A target electronic permittivity among crystals of three elements

The search covers 16 crystals of three elements for an electronic permittivity of 3.117, within 0.070. Each candidate is run separately with r2SCAN+D3(BJ)-ATM in the unnamed code. The geometries used here were relaxed with r2SCAN beforehand.

The table lists the minimum direct gap of each candidate, as known from earlier calculations.

```
candidate        minimum direct gap (eV)
LaNbO4 (C2/m)                       4.07
ZrTi3O8 (Pm)                        3.62
Zr3HfO8 (C222)                      4.63
Ba3Ta2O8 (R-3m)                     5.28
HfTiO4 (Pmc2_1)                     3.52
HfSn3O8 (C222)                      3.22
HfSi3O8 (C222)                      5.66
NbAlO4 (C2/m)                       4.27
Sc2Ge2O7 (C2/m)                     5.17
HfTi3O8 (C222)                      2.68
MgZnO2 (Pmc2_1)                     2.66
Ba3P2O8 (R-3m)                      5.96
Ge2SiN4 (Cc)                        3.28
Sr3Ta2O8 (R-3m)                     4.89
Ba3As2O8 (R-3m)                     5.37
Si5GeN8 (I-4)                       4.47
```

The choice is guided by earlier results for crystals of three elements: a larger minimum direct gap has mostly come with a lower electronic permittivity.

Starting with NbAlO4, the calculated electronic permittivity is 3.899. To come down, the next choice is HfSi3O8, whose minimum direct gap of 5.66 eV is larger. It gives 3.403. The result is too high. Next comes Ba3P2O8, whose minimum direct gap is larger (5.96 eV). It gives 3.111. The result meets the target of 3.117, which ends the search with this crystal.